Here's the question. We have 12 crystals that contain tantalum. Which one has a formation energy of −0.578 eV/atom, within 0.030 eV/atom? We calculate the formation energy with PET-OMat-S in UPET, one candidate at a time.

Here is what earlier calculations give for the mean nearest-neighbour distance of each candidate.

| candidate | structure | mean nearest-neighbour distance (Å) |
|---|---|---|
| LiYTa | P6_3/mmc | 2.818 |
| Hf2TaW2C5 | C2/m | 2.199 |
| Ti2TaSiC2 | P3m1 | 2.232 |
| BaTaInSi2 | Cmmm | 2.765 |
| Ta2NbV3N6 | P-6 | 1.999 |
| TaNbC | P2_1/m | 2.193 |
| Ta3Nb4W | Pmmm | 2.836 |
| Ta3Cr3N4 | P4mm | 2.061 |
| TaMo3N4 | P-3m1 | 2.177 |
| ScTaGe2S6 | Fm-3m | 2.605 |
| Ta8Pt | I4/mmm | 2.847 |
| HfTa2C3 | C2/m | 2.251 |

For crystals that contain tantalum, a larger mean nearest-neighbour distance mostly goes with a higher formation energy. That is what earlier results show. So it guides our choice.

Start with Ta3Cr3N4. It comes out at −0.747 eV/atom. The value is too low, so we move to a larger mean nearest-neighbour distance. We take Hf2TaW2C5 (2.199 Å) and get −0.485 eV/atom. Linear estimate: a mean nearest-neighbour distance of about 2.150 Å. Closest remaining: TaMo3N4, at 2.177 Å. Value: −0.601 eV/atom. Good. This is the crystal we wanted.